Selection of a crystal from crystals that contain tellurium for a set density of states near the Fermi level

A search was made among 9 crystals that contain tellurium for a density of states near the Fermi level of 0.60 states/eV per atom, within 0.02 states/eV per atom, with each candidate calculated in turn using LAK in VASP. Previously calculated values of the mean nearest-neighbour distance for the candidates were as follows.

| candidate | mean nearest-neighbour distance (Å) |
|---|---|
| Sc2AsTe (R-3m) | 2.808 |
| AlSnTe2 (P4/mmm) | 3.107 |
| NaSc2AgTe2Se2 (P4/mmm) | 2.900 |
| In2TeO2 (I4/mmm) | 2.449 |
| ZrTe (NiAs type) | 2.966 |
| LaTe (rock salt) | 3.300 |
| Ir3Te5Se (Cm) | 2.638 |
| YTe (rock salt) | 3.125 |
| BiTe (rock salt) | 3.314 |

For crystals that contain tellurium, previous results indicated that the mean nearest-neighbour distance and the density of states near the Fermi level mostly rose together, those with a larger mean nearest-neighbour distance having a higher density of states near the Fermi level. This informed the selection.

The first candidate was BiTe, whose density of states near the Fermi level came out as 0.83 states/eV per atom.

The value lay above the target, so the search moved to a smaller mean nearest-neighbour distance. For ZrTe, with 2.966 Å, the calculation gave 0.40 states/eV per atom.

By a linear estimate from the two latest results, the target corresponds to a mean nearest-neighbour distance of about 3.128 Å. The closest remaining candidate, YTe at 3.125 Å, yielded 0.59 states/eV per atom.

The value agreed with the target of 0.60 states/eV per atom, so this crystal was taken as the one sought.